# Dependence of the density of Hf4BC3 (Pm-3m) on strain along [111] under uniaxial stress

At what strain along [111] under uniaxial stress does the density of Hf4BC3 (Pm-3m) reach 12.166 g/cm³ within 0.010 g/cm³? Runs with PET-MAD-S 1.6 in UPET 0.3.1 settle this. Calculations are available only at 0, +0.8, +1.6 and +2.4 %, so the answer must be chosen from these settings.

At +2.4 %, the starting point, the result is 12.133 g/cm³. It is known that stretching a crystal usually lowers its density. The present value is too low, so the search moves to +1.6 % and obtains 12.191 g/cm³. The search ends without a match. Neighbouring settings +1.6 % and +2.4 % give results on either side of 12.166 g/cm³, neither within the tolerance. Of the two, +1.6 % comes closest with 12.191 g/cm³. Interpolating linearly between them gives about +1.94 % for the target.